Search among 13 crystals of space group P4/mmm for a refractive index of 2.232, within 0.030. Each candidate is calculated separately with PBE, using Quantum ESPRESSO. For each candidate, the minimum direct gap is already available from previous calculations:

```
candidate   minimum direct gap (eV)
BaSrCl4                       5.145
Ba2ScTaO6                     1.315
Rb2BrCl                       4.188
CaCdF4                        4.227
RbKCl2                        4.917
Ba3ZrSn2O9                    1.534
SrCaF4                        6.841
Cs2BrCl                       4.463
K2BrCl                        4.619
RbLiH2                        2.005
YBi2ClO4                      1.668
LiMg6GaO8                     2.933
Li5CuSO2                      2.387
```

Among crystals of space group P4/mmm, a larger minimum direct gap has mostly gone with a lower refractive index in earlier results. The search uses this as a guide.

The first candidate is BaSrCl4. Its refractive index comes out at 1.698. Since the value is below the target, we move to a smaller minimum direct gap and take RbLiH2, whose minimum direct gap is 2.005 eV. The result is 1.808. The last result is too low, so the next candidate has a smaller minimum direct gap: Ba2ScTaO6, with 1.315 eV. It gives 2.245. The result is within the tolerance, so this is the crystal that was looked for.